Calculations at the r2SCAN level in GPAW 26.7.0 were used to locate the biaxial strain in the (001) plane at which Al6As5P (Pm) attains a mean nearest-neighbour distance of 2.4114 Å, to within 0.0030 Å. Runs can be carried out only at -4.5, -3, -1.5 and 0 %, with no intermediate settings.

The search starts at 0 % with a result of 2.4311 Å. With the current value too high, the choice of the next setting follows from the fact that stretching a crystal usually moves its atoms apart. Accordingly, -3 % is calculated next and yields 2.3923 Å. A straight line through the last two runs reaches the target at about -1.5 %. The nearest available setting is -1.5 %, which gives 2.4121 Å. With this result inside the tolerance, the search stops, having taken three runs in total.